Which of 10 iron-doped crystals that contain germanium has a substitution energy of 1.751 eV, within 0.100 eV? We answer this by calculating the substitution energy of one candidate after another with PBEsol in the unnamed plane-wave code.

Values of distance to the site's neighbours for all candidates, known from earlier calculations, are collected in the table below.

```
candidate     crystal structure                      defect  mean distance to neighbours (Å)
Ge                     P6_3/mmc  Fe-doped, cell of 48 atoms                           2.2708
Pt2SiGe                  Pmc2_1  Fe-doped, cell of 32 atoms                           2.6131
Ni4Pt4Si5Ge3                 Pm  Fe-doped, cell of 32 atoms                           2.5436
PdPtSiGe                     Pm  Fe-doped, cell of 32 atoms                           2.6052
Ge3N4                    P6_3/m  Fe-doped, cell of 42 atoms                           1.8434
Al2SiGeO7                    Cm  Fe-doped, cell of 44 atoms                           1.7585
Ni8Ge                    I4/mmm  Fe-doped, cell of 27 atoms                           2.4614
MnPdGe                    P-62m  Fe-doped, cell of 27 atoms                           2.7575
Si2Ge3Sn                   P3m1  Fe-doped, cell of 24 atoms                           2.2952
GeO2                   P4_12_12  Fe-doped, cell of 24 atoms                           1.7671
```

Earlier results for iron-doped crystals that contain germanium show that those with a larger distance to the site's neighbours mostly have a lower substitution energy. This guides the choice of candidates. For Fe-doped GeO2, the first candidate, the substitution energy comes out as 2.587 eV. The value is too high. We therefore turn to Fe-doped Ge3N4, whose distance to the site's neighbours is larger at 1.8434 Å, and obtain 2.297 eV. Since the result exceeds the target, the next candidate has a larger distance to the site's neighbours. This is Fe-doped Ge (2.2708 Å), which gives 1.806 eV. It is the crystal that was looked for, and the search ends here.